To find the biaxial strain in the (0001) plane at which InAs (wurtzite) has a mean nearest-neighbour distance of 2.629 Å (within 0.002 Å), I ran a series of PBEsol calculations with GPAW. The calculations can only be done at -3, -2, -1 and 0 %, not at values in between.

Starting at −2 %, the calculation yields 2.601 Å. The value so far is too low, and since stretching a crystal usually moves its atoms apart, the next setting to try is −1 %, which gives 2.615 Å. Drawing a straight line through the two most recent points puts the target near 0.0 %, so the next run is at 0 %, the closest setting available, and it yields 2.630 Å. The result is within the tolerance, which ends the search after three runs.